To determine which of 9 crystals of four elements has a longitudinal speed of sound of 6.07 km/s (tolerance 0.10 km/s), successive PET-OMat-S calculations were performed in UPET, one candidate at a time.

The candidates and their known mean atomic masses are listed in the table below.

```
candidate     structure  mean atomic mass (u)
NiCu2Ru3Mo2        C222                 85.11
In2Cu2SeS3           C2                 66.49
ZnCdHg4S6            Cm                 97.71
La2Pt2SiGe         Imm2                128.12
Ge5SnTe4Se2          Cm                 95.85
W2MoSi4Ge2           C2                 80.14
ZrWMo2N4          P-3m1                 65.37
Fe3Ni4Pd2Pt3       Pmm2                100.03
ScGaCu2Se4          I-4                 69.71
```

In previous work on crystals of four elements, crystals with a higher mean atomic mass were found for the most part to have a lower longitudinal speed of sound. This observation informed the order in which candidates were examined. The initial candidate was La2Pt2SiGe, whose longitudinal speed of sound came out at 3.72 km/s. The result lies below the target. The next candidate, Ge5SnTe4Se2, has a lower mean atomic mass (95.85 u) and gave 3.06 km/s. The result for Ge5SnTe4Se2 moved away from the target, contrary to the rule of thumb, which indicates that the mean atomic mass is not the only factor. The search was nevertheless continued. Since the value was too low, ZrWMo2N4 was calculated next, its mean atomic mass of 65.37 u being lower. The result was 7.51 km/s. A linear estimate based on the two latest results puts the target near a mean atomic mass of 75.23 u. The nearest remaining candidate is W2MoSi4Ge2, with 80.14 u, which yielded 6.05 km/s. This crystal thus satisfies the target of 6.07 km/s and concludes the search.